### Tuning the mean nearest-neighbour distance of Si7Ge5 (P3m1) by strain along [1-100] under uniaxial stress

At which strain along [1-100] under uniaxial stress does Si7Ge5 (P3m1) have a mean nearest-neighbour distance of 2.3826 Å? Tolerance 0.0008 Å. Runs use PET-OMAD-S in UPET. Settings are limited to -2, -1, 0, +1 and +2 %. Other values cannot be run.

First calculation at -1 % gives 2.3756 Å. Value too low at this point. Stretching a crystal usually moves its atoms apart, so we try 0 % next. The run gives 2.3828 Å. This meets the target of 2.3826 Å. Done after two runs.